**Finding the biaxial strain in the (001) plane that gives Si3GeSnPbN8 (Pm) the wanted density**

Goal: find the biaxial strain in the (001) plane at which the density of Si3GeSnPbN8 (Pm) reaches 5.611 g/cm³, within 0.010 g/cm³. Calculations with PBE in VASP answer this. The settings open to us are limited to -2, -1, 0, +1 and +2 %.

A first calculation at 0 % yields 5.467 g/cm³. Stretching a crystal usually lowers its density. With the current value too low, that points to −1 %, which gives 5.540 g/cm³. By a straight line through the last two points, the target lies at about −2.0 %. The run at −2 %, the closest setting available, gives 5.615 g/cm³. This is within the tolerance, so the search ends.